Calculations with r2SCAN in GPAW are used to find the biaxial strain in the (0001) plane at which the density of In2Ni3Au (P6/mmm) comes to 10.335 g/cm³, to within 0.020 g/cm³. Calculations are available only at -2.4, -1.6, -0.8 and 0 %.

The search begins at -1.6 %, where the result is 10.232 g/cm³.

So far the result is too low. It is known that stretching a crystal usually lowers its density. The search therefore moves to -2.4 %, and the result there is 10.345 g/cm³. The value is thus close enough to the target of 10.335 g/cm³, and the search concludes.